The aim is to find the thickness of a film with (110) faces at which the mean nearest-neighbour distance of FeCo (CsCl type) reaches 2.438 Å, within 0.003 Å. This is determined with PBE calculations in Quantum ESPRESSO. Runs are available at 4, 8, 12.1 and 16.1 Å and at no intermediate or further settings.

The first calculation is done at 12.1 Å and gives 2.432 Å. The result is too low. A second run at 16.1 Å is needed to see the direction of the change and gives 2.439 Å. This is sufficiently close to the target of 2.438 Å, so the search ends after two runs.